For ZrHf2Si4SnO16 (Immm), the aim is a minimum direct gap of 4.216 eV, within 0.010 eV, and the biaxial strain in the (001) plane needed for it is sought through calculations with HSE06@PBE in GPAW 26.7.0. Structural relaxation preceded these calculations and was done with PBE. Runs could be performed at -3.6, -2.4, -1.2 and 0 % and at no other settings.

Starting at -3.6 %, the value obtained is 4.308 eV. With the first run placed at the extreme end of the range and its result too high, the search could only move in one direction. -1.2 % was therefore tried next, giving 4.119 eV.

The last two runs, joined by a straight line, point to about -2.4 %. The closest available setting, -2.4 %, gives 4.213 eV. Since this is within the tolerance of the target value, the search was complete after three runs.